Find the strain along [111] under uniaxial stress for which the minimum direct gap of Na3PS4 (I-43m) is 2.544 eV, to within 0.004 eV. The minimum direct gap comes from r2SCAN calculations in Quantum ESPRESSO 7.5. Before these calculations, the structures had been relaxed with PBEsol. The available settings are 0, +1.5, +3 and +4.5 %. There are no runs at any other setting.

First run, at 0 %: 2.575 eV. Too high at an extreme setting means the search can only move one way. The next run uses +3 % and returns 2.522 eV.

A linear estimate from the last two runs gives about +1.8 %. The closest available setting is +1.5 %, and it gives 2.546 eV. That meets the target of 2.544 eV within the tolerance, which ends the search.

Here are all the runs from above, in the order they were done.

```json
[
  {"strain (%)": 0, "minimum direct gap (eV)": 2.575},
  {"strain (%)": 3, "minimum direct gap (eV)": 2.522},
  {"strain (%)": 1.5, "minimum direct gap (eV)": 2.546}
]
```